### The elastic constant C11 of crystals of space group P-6m2: selecting a candidate with a desired value

To find a crystal with an elastic constant C11 of 169.23 GPa, within 8.00 GPa, among 11 crystals of space group P-6m2, the candidates are calculated successively with SevenNet-0+D3(BJ) in SevenNet. Earlier calculations provide the formation energy for every candidate, as given in the following table.

| candidate | formation energy (eV/atom) |
|---|---|
| GaInBi2O6 | −1.5120 |
| Y4P2O3 | −2.4589 |
| GaInSe2 | −0.5249 |
| WMoSe2S2 | −0.8378 |
| GaInTe2 | −0.2861 |
| ScNbAs2 | −0.9681 |
| GaInS2 | −0.6405 |
| Ga2SeS | −0.6444 |
| CsCdCO3F | −1.7521 |
| AlGaIn2O6 | −2.1067 |
| Sc2GaInO6 | −2.6519 |

In earlier results for crystals of space group P-6m2, the formation energy and the elastic constant C11 mostly move in opposite directions, those with a higher formation energy having a lower elastic constant C11. This serves as a guide to the choice. The search begins with AlGaIn2O6, whose elastic constant C11 is calculated to be 262.93 GPa. The result lies above the target. A candidate with a higher formation energy is therefore selected, namely ScNbAs2, at −0.9681 eV/atom, and its calculation yields 132.84 GPa. A linear estimate from the last two results suggests a formation energy of roughly −1.2866 eV/atom. Among the candidates left, GaInBi2O6 (−1.5120 eV/atom) is nearest, and its calculation yields 173.36 GPa. The result matches the target of 169.23 GPa, so this crystal is the one sought.